The question addressed here is at which pressure the lattice parameter a of Be4Te3Se (P-4m2) equals 3.803 Å to within 0.005 Å. Calculations with HSE06 in VASP are used to answer it. The available runs are restricted to the settings 0, 2, 4 and 6 GPa.

The initial run is made at 0 GPa and gives 3.901 Å. As the current value is too high and pressure usually shortens the lattice parameters, the search moves to 4 GPa. The result there is 3.830 Å. Drawing a straight line through the two most recent results gives about 5.5 GPa for the target. The run at 6 GPa, the nearest available setting, gives 3.800 Å. With this result the target of 3.803 Å is met within the tolerance, and the search ends.